Adjusting strain along [100] under uniaxial stress to set the minimum direct gap of SiGeO4 (Cmmm)

For SiGeO4 (Cmmm), the strain along [100] under uniaxial stress giving a minimum direct gap of 3.08 eV, within 0.01 eV, was sought. The runs used PBEsol in VASP. Runs were available for -1.6, -0.8, 0, +0.8 and +1.6 %, and only for these.

The search began at -1.6 %, which gave 3.13 eV. With the first run at the end of the range and its value too high, only one direction was left to search. The run at -0.8 % followed and returned 3.08 eV. The search ended here, since the result was within the tolerance.